# Mean nearest-neighbour distance of SrInGe (Pnma) versus strain along [100] under uniaxial stress: search for a target value

The mean nearest-neighbour distance of SrInGe (Pnma) should reach 2.9537 Å, within 0.0005 Å. The strain along [100] under uniaxial stress needed for this is found by PBEsol calculations in GPAW 26.7.0. Results can be obtained for 0, +1, +2 and +3 %, but not for intermediate or other settings.

A first run at 0 % gives 2.9472 Å. The value so far is too low. Since stretching a crystal usually moves its atoms apart, the next setting is +1 %, which gives 2.9504 Å.

The last two runs, joined by a straight line, point to about +2.0 %. The nearest setting, +2 %, gives 2.9538 Å. This is within tolerance of the target, 2.9537 Å, and the search ends after three runs.